# K5ICl4 (R-3m): adjusting pressure to reach a given lattice parameter c

Target: a lattice parameter c of 52.4516 Å for K5ICl4 (R-3m), to within 0.2000 Å, by varying the pressure. Calculations were done with PBEsol in VASP. Calculations can only be run at the following settings: 0, 1, 2 and 4 GPa.

Starting at 0 GPa, we obtain 55.6334 Å. So far the result is too high, and pressure usually shortens the lattice parameters. That points to 1 GPa, which gives 54.6402 Å.

From the last two runs, a linear estimate gives roughly 3.2 GPa. The run at 4 GPa, the closest available, yields 52.5047 Å. That is within the tolerance of the target, so the search stops here.